This search looks for the shear strain between [1-100] and [11-20] at which HfTaMoC3 (P3m1) has a mean nearest-neighbour distance of 2.2155 Å, within 0.0010 Å. Each run uses r2SCAN in GPAW 26.7.0. Runs are available only at 0, +1.5, +3 and +4.5 %.

The first run, at 0 %, gives 2.2251 Å.
The starting setting was the most extreme one available. Its value exceeded the target. Settings on the far side do not exist, so the search moved the other way. With +3 %, the value is 2.2055 Å.
A straight line through the last two results meets the target near +1.5 %. The run at +1.5 % gives 2.2152 Å.
This is within the tolerance of the target, so the search stops.

The table below lists all runs described above, in the order in which they were made.

| strain (%) | mean nearest-neighbour distance (Å) |
|---|---|
| 0 | 2.2251 |
| 3 | 2.2055 |
| 1.5 | 2.2152 |